### Worked solution: a target minimum direct gap among crystals that contain sulfur

Here I look among 11 crystals that contain sulfur for one with a minimum direct gap of 1.586 eV within 0.070 eV, calculating each candidate in turn with r2SCAN+D4 in the unnamed plane-wave code. Before these calculations, I relaxed the crystal structures with r2SCAN. The mean atomic mass of each candidate is already known and listed below.

```
candidate   structure  mean atomic mass (u)
AlGaAu2S4         I-4                 77.36
ZnCd2S3            C2                 64.40
AlGaAg2S4         I-4                 55.09
ZnS            P6_3mc                 48.72
Cd2SeS            R3m                 83.96
AlGaCu2S4         I-4                 44.00
Be4CdSe2S3        R3m                 40.26
ZnS               R3m                 48.72
Cd6TeSe2S3         Cm                 88.02
Cd2SO          P4/mmm                 68.22
CdS               R3m                 72.23
```

Earlier results for crystals that contain sulfur show that those with a higher mean atomic mass mostly have a smaller minimum direct gap. I use this to choose the next candidate. The first candidate is ZnS (R3m). Its minimum direct gap is 2.762 eV. Too high. I move to a higher mean atomic mass and choose AlGaAu2S4 (77.36 u), which gives 0.837 eV. A linear estimate from the last two results gives a mean atomic mass of about 66.22 u. The closest remaining candidate is ZnCd2S3 (64.40 u), which yields 1.793 eV. Linear estimate: a mean atomic mass of about 67.21 u. Among the remaining crystals Cd2SO is closest, with 68.22 u, and I find 1.561 eV. This is the crystal I was looking for, found after four runs.